# Adjusting the minimum direct gap of AlN (wurtzite) by varying the pressure

Here the aim is to adjust the pressure until the minimum direct gap of AlN (wurtzite) comes within 0.03 eV of 5.73 eV. Each run is a calculation with HSEsol in VASP 6.6.1. These calculations start from crystal structures that had been relaxed with PBE. In the present case, a calculation can be run at 0, 3, 6, 9 and 12 GPa only.

A first calculation is made at 0 GPa. The result is 5.33 eV. With the first run at an end of the range and its result too low, the remaining candidates lie on one side. 6 GPa is run next and gives 5.60 eV. A straight line through the last two results reaches the target at about 8.9 GPa. The nearest available setting is 9 GPa, which gives 5.73 eV. This is within the tolerance of the target, so the search ends here after three runs.